Our aim is to tune the biaxial strain in the (001) plane until the volume per atom of WMoSi4 (P2) equals 12.811 Å³ within 0.020 Å³, with every step computed using PET-OMAD-S in UPET 0.3.1. Runs can be made at -2.4, -1.6, -0.8 and 0 %, but not at values in between or beyond these.

The search opens with a run at -0.8 %, and the result is 13.111 Å³.

The result up to this point is too high. It is known that stretching a crystal usually gives it more volume, so the setting has to be shifted accordingly, and with -1.6 % the calculation gives 12.965 Å³.

From the last two points, a straight line hits the target at about -2.44 %. Running at -2.4 %, as close as the settings allow, yields 12.823 Å³.

This lies within the tolerance of the target, so the search ends here.

For reference, every run discussed so far is collected in the following table, in the order in which it was carried out.

| strain (%) | volume per atom (Å³) |
|---|---|
| -0.8 | 13.111 |
| -1.6 | 12.965 |
| -2.4 | 12.823 |